Can one of 10 crystals of space group P3m1 reach a maximum lasting d-shell moment of 0.152 μB? A match within 0.005 μB counts. We test candidates one after another with PBEsol+DMFT, run in w2dynamics 1.1.5 on the bands of Quantum ESPRESSO 7.5. The atom positions and cell shapes come from an earlier relaxation with r2SCAN. DMFT describes the paramagnet at 600 K. Past calculations have worked out the maximum instantaneous d-shell moment for each of these crystals. The table below collects them.

| candidate | max. instantaneous moment of a d shell (μB) |
|---|---|
| TiTa2SiC4 | 1.478 |
| TiWSiC3 | 1.468 |
| TaNb2WC2 | 1.685 |
| NbSi2C3 | 1.631 |
| TiMoSiC3 | 1.732 |
| TaNbSi2C4 | 1.620 |
| MoSi3C4 | 1.743 |
| TiCrSiC3 | 2.224 |
| NbWSi2C4 | 1.629 |
| HfCuN2 | 0.421 |

The choice follows a trend seen in earlier results for crystals of space group P3m1. In these crystals, the maximum lasting d-shell moment mostly rises with the maximum instantaneous d-shell moment. A larger maximum instantaneous d-shell moment usually means a larger maximum lasting d-shell moment.

First up is TiTa2SiC4, with a maximum lasting d-shell moment of 0.091 μB.

That is too low. So the next crystal should have a larger maximum instantaneous d-shell moment. We pick TaNbSi2C4, with 1.620 μB. It gives 0.087 μB.

Against expectation, TaNbSi2C4 moved the value away from the target. The maximum instantaneous d-shell moment is only part of the story. We keep looking. To bring the value up, we need a larger maximum instantaneous d-shell moment. TaNb2WC2 has 1.685 μB and gives 0.061 μB.

The result for TaNb2WC2 moved away from the target, against the rule of thumb. So the maximum instantaneous d-shell moment is not all that counts. The search goes on. To bring the value up, we need a larger maximum instantaneous d-shell moment. MoSi3C4 has 1.743 μB and gives 0.150 μB.

This crystal is the one that was sought, and the search stops.